Using PBE in GPAW 26.7.0, we calculate the minimum direct gap of 12 crystals of four elements one at a time until we find one at 0.9 eV, within 0.1 eV.

Below are the values of mean nearest-neighbour distance for all candidates, as obtained in earlier calculations.

<table>
<tr><th>candidate</th><th>mean nearest-neighbour distance (Å)</th></tr>
<tr><td>BaTi2SnO6 (P4mm)</td><td>2.0184</td></tr>
<tr><td>Hf2SeSCl4 (P4/mmm)</td><td>2.4983</td></tr>
<tr><td>SrLi2PbH6 (P4/mmm)</td><td>2.0489</td></tr>
<tr><td>Al4SbAsP2 (P-42m)</td><td>2.4585</td></tr>
<tr><td>HfZn2SnO6 (R3)</td><td>2.0178</td></tr>
<tr><td>Rb2Au2I3Cl3 (Fmm2)</td><td>2.7438</td></tr>
<tr><td>Ga2Cu2Se3S (C2)</td><td>2.3687</td></tr>
<tr><td>MgSi2SnO7 (C2)</td><td>1.7238</td></tr>
<tr><td>CaMg2BiP (P3m1)</td><td>2.7788</td></tr>
<tr><td>In2GeSnO7 (Cm)</td><td>1.9116</td></tr>
<tr><td>NaLi2CuS2 (P-6m2)</td><td>2.5880</td></tr>
<tr><td>MgCdHF3 (Cmcm)</td><td>1.9196</td></tr>
</table>

Earlier results for crystals of four elements show that those with a larger mean nearest-neighbour distance mostly have a smaller minimum direct gap. We use this to guide the choice of candidates.

The search begins with In2GeSnO7, with a minimum direct gap of 1.6 eV. The target lies lower, so we went to a crystal with a larger mean nearest-neighbour distance: SrLi2PbH6, at 2.0489 Å, which gives 2.4 eV. For SrLi2PbH6 the value went the wrong way, which shows that the mean nearest-neighbour distance alone does not decide the outcome. Since the value is too high, we picked Hf2SeSCl4, which has a larger mean nearest-neighbour distance of 2.4983 Å. The result is 0.9 eV. This crystal meets the target within the tolerance, so no further candidates were needed after three runs.